The biaxial strain in the (001) plane is varied until the volume per atom of SiGeO4 (Cmmm) equals 8.546 Å³ to within 0.040 Å³. Each run is a calculation with PET-OMat-S+D3(BJ) in UPET 0.3.1. The set of admissible settings is restricted to -3, -1.5, 0, +1.5 and +3 %.

At 0 %, the starting point, the calculation returns 8.713 Å³.
The present value is too high. As stretching a crystal usually gives it more volume, the appropriate next setting is -1.5 %. The calculation at this setting gives 8.531 Å³.
This is sufficiently close to 8.546 Å³, and the search concludes at this point.